### Crystals with the chalcopyrite structure: picking a crystal by its shortest interatomic distance

Which of 8 crystals with the chalcopyrite structure has a shortest interatomic distance of 2.810 Å, within 0.008 Å? You calculate the shortest interatomic distance for one candidate at a time with PBE in the unnamed plane-wave code. Here is the known mean atomic mass of each candidate.

| candidate | mean atomic mass (u) |
|---|---|
| CdGeAs2 | 83.7 |
| GaCuSe2 | 72.8 |
| CuInS2 | 60.6 |
| CdSiP2 | 50.6 |
| AgInTe2 | 119.5 |
| ZnSiP2 | 38.9 |
| ZnSnP2 | 61.5 |
| ZnGeP2 | 50.0 |

Among crystals with the chalcopyrite structure, those with a higher mean atomic mass mostly have a larger shortest interatomic distance in earlier results, and this guides our choice. First you compute CdGeAs2 and get 2.484 Å. The value is too low. Next is AgInTe2, whose mean atomic mass of 119.5 u is higher, and the result is 2.813 Å. The value is close enough to 2.810 Å, so this crystal is the answer.